# A wanted mean nearest-neighbour distance for Si3N4 (I-43d): finding the right biaxial strain in the (111) plane

For Si3N4 (I-43d), a mean nearest-neighbour distance of 1.7208 Å is wanted, with a tolerance of 0.0020 Å. The biaxial strain in the (111) plane is changed from run to run, and the mean nearest-neighbour distance is calculated each time with PBEsol in VASP. For this question, the settings at which runs can be carried out are -2.4, -1.2, 0, +1.2 and +2.4 %, and no others.

To begin with, a calculation is made at 0 %. It gives 1.7478 Å. The result obtained so far is too high. This can be corrected by using the fact that stretching a crystal usually moves its atoms apart. On that basis −2.4 % is chosen, giving 1.7207 Å. The difference from the target, 1.7208 Å, is now within the tolerance, so the search can be ended. For exactly 1.7208 Å, a setting of about −2.39 % would be needed, if the runs are interpolated.